### Finding a crystal with a chosen Young's modulus among crystals that contain magnesium

Which of these 11 crystals that contain magnesium has a Young's modulus of 35.2 GPa, within 6.0 GPa? I calculate the Young's modulus one candidate at a time, with SevenNet-0 in SevenNet.

From previous calculations, the candidates have the following mean nearest-neighbour distances:

| candidate | mean nearest-neighbour distance (Å) |
|---|---|
| MgTiO3 (R32) | 1.9897 |
| Mg3CdSiSnO8 (R3m) | 1.9063 |
| MgGeO3 (R32) | 1.9501 |
| Mg2In2CdSiO8 (Cm) | 1.9499 |
| MgHfO3 (C2/m) | 1.9711 |
| MgCd2CoO4 (P3m1) | 2.0606 |
| MgO (zinc blende) | 1.9999 |
| BaCaLiMgZn2 (Pm) | 3.0184 |
| Mg3Cd3Se2S4 (P3m1) | 2.5322 |
| MgCd2NiO4 (P3m1) | 2.0577 |
| Mg2ZnCd3Se2S4 (P3m1) | 2.5038 |

Among crystals that contain magnesium, a larger mean nearest-neighbour distance has mostly gone with a lower Young's modulus in earlier results. This guides my choice.

1. First candidate: Mg2In2CdSiO8. Result: 114.3 GPa.
2. That is above the target. Next is Mg2ZnCd3Se2S4, with a larger mean nearest-neighbour distance of 2.5038 Å. Result: 41.6 GPa.
3. Linear estimate: the target lies near a mean nearest-neighbour distance of 2.5526 Å. The closest remaining candidate is Mg3Cd3Se2S4 (2.5322 Å), which gives 32.8 GPa.

So this is the one, and I stop here.